### Finding a match in shear modulus among crystals that contain boron

Here's a search through 12 crystals that contain boron for a shear modulus of 33.2 GPa (tolerance 7.0 GPa). Each shear modulus is a PET-OMat-S calculation in UPET, done one candidate at a time.

The table below lists the volume per atom of each candidate, as known from earlier calculations.

```
candidate,volume per atom (Å³)
FeB2 (P6/mmm),7.283
Zr2NbMoB8 (Pmmm),9.656
LaVBN (P4/nmm),14.171
HfB (rock salt),14.060
VBO3 (R-3c),9.401
AlB3As2P2 (Cm),14.943
NiPdB2 (Pmn2_1),9.367
BPC2 (P222_1),8.350
Ga2BSb2As (Imm2),23.750
B3AsPN (P3m1),10.597
Al2GaTlBAs5 (R3m),23.119
TiFeB2 (Pmn2_1),9.179
```

The earlier results for crystals that contain boron point to a trend: a larger volume per atom mostly goes along with a lower shear modulus. That's what guides the choice here.

The first candidate is NiPdB2, and its shear modulus comes out at 54.5 GPa. Since the result is above the target, I picked a crystal with a larger volume per atom, B3AsPN with 10.597 Å³, and got 96.5 GPa. B3AsPN went in the opposite direction to what the volume per atom suggested, so the volume per atom is only a rough guide. Since the result is above the target, I picked a crystal with a larger volume per atom, AlB3As2P2 with 14.943 Å³, and got 81.2 GPa. Too high. Moving to a larger volume per atom, the next candidate is Al2GaTlBAs5 (23.119 Å³), which gives 31.1 GPa. This crystal fits 33.2 GPa, which means the search is over after four runs.